### Finding the strain along [0001] under uniaxial stress that gives HfB2 (P6/mmm) a chosen density

The aim is to find the strain along [0001] under uniaxial stress giving HfB2 (P6/mmm) a density of 10.925 g/cm³, accurate to 0.020 g/cm³. Each run is a PET-OMat-S calculation in UPET. We can run calculations at -3, -1.5, 0, +1.5 and +3 % and at no other settings.

At 0 %, the first value obtained is 11.127 g/cm³. So far the result is too high, and we know that stretching a crystal usually lowers its density. That points to +1.5 % as the next setting. It gives 11.031 g/cm³. A linear estimate from the last two runs gives about +3.2 %. The nearest setting we can use is +3 %, and it yields 10.932 g/cm³. This meets the target of 10.925 g/cm³ within the tolerance, so no further runs are needed.

Here is the full list of runs from this section, in the order they were run.

| strain (%) | density (g/cm³) |
|---|---|
| 0 | 11.127 |
| 1.5 | 11.031 |
| 3 | 10.932 |